Target: a lattice parameter a of 3.396 Å within 0.050 Å, among 11 crystals of the NiAs type. Each candidate is calculated in turn with vdW-DF-C09 in SIESTA.

Already known for all candidates is the mean atomic mass:

| candidate | mean atomic mass (u) |
|---|---|
| NiAs | 66.8 |
| TiN | 30.9 |
| TiSi | 38.0 |
| PdBi | 157.7 |
| BN | 12.4 |
| CoSe | 69.0 |
| PdTe | 117.0 |
| TiGe | 60.2 |
| ZrN | 52.6 |
| SiGe | 50.4 |
| TiSn | 83.3 |

In earlier results for crystals of the NiAs type, the lattice parameter a is mostly larger where the mean atomic mass is higher. Candidates are chosen accordingly.

1. For ZrN, the first candidate, the lattice parameter a is 3.170 Å.
2. Too low. Next is CoSe, whose mean atomic mass is higher at 69.0 u, giving 3.597 Å.
3. A straight line through the last two results puts the target at a mean atomic mass of about 61.3 u. Of those left, TiGe comes nearest (60.2 u) and gives 3.563 Å.

Mean atomic mass of the wanted crystal, as inferred from the results and the search rule: between 52.6 u and 60.2 u. No untried candidate lies in this range, so the search stops here. The closest value, 3.563 Å, belongs to TiGe.